## Searching films with (11-20) faces for a wanted electron affinity

Which of 10 films with (11-20) faces has an electron affinity of 3.5 eV, within 0.1 eV? We calculate the electron affinity for one candidate at a time, with HSE06 in VASP. All structures had first been relaxed with a separate method, PBE. From earlier calculations we already know the band gap for each candidate:

| candidate | crystal structure | film | band gap (eV) |
|---|---|---|---|
| GeSnTeSe(11-20) | R3m | 10.6 Å | 0.889 |
| SiGe(11-20) | P-3m1 | 5.9 Å, H-capped | 2.645 |
| MgZnO2(11-20) | R-3m | 9.1 Å | 2.571 |
| CuAgCl2(11-20) | P3m1 | 3.9 Å | 2.984 |
| ZnCdHgSe3(11-20) | P3m1 | 4.3 Å | 2.549 |
| CaGa2As2(11-20) | R-3m | 4.0 Å | 1.669 |
| InBPN(11-20) | R3m | 5.1 Å | 0.642 |
| BeTe(11-20) | wurtzite | 12.0 Å | 3.033 |
| AlB2AsP2(11-20) | P3m1 | 3.5 Å | 2.233 |
| Ga2In2AsP3(11-20) | R3m | 6.1 Å | 1.152 |

Earlier results show a rule for films with (11-20) faces: if the band gap is larger, the electron affinity is mostly smaller. The choice follows this rule.

We start with CaGa2As2(11-20). Its electron affinity comes out as 2.7 eV. That is too low, so the next crystal should have a smaller band gap: InBPN(11-20), with 0.642 eV. It gives 4.7 eV. A straight line through the last two results puts the target at a band gap of about 1.258 eV. Of the crystals left, Ga2In2AsP3(11-20) (1.152 eV) comes nearest, and it gives 4.5 eV. Here the search finds nothing. Going by the results and by the rule that guided the search, the band gap of the wanted crystal should lie between 1.152 eV and 1.669 eV. No untried candidate has a band gap in that range. Of all results, the one for CaGa2As2(11-20) came closest, at 2.7 eV.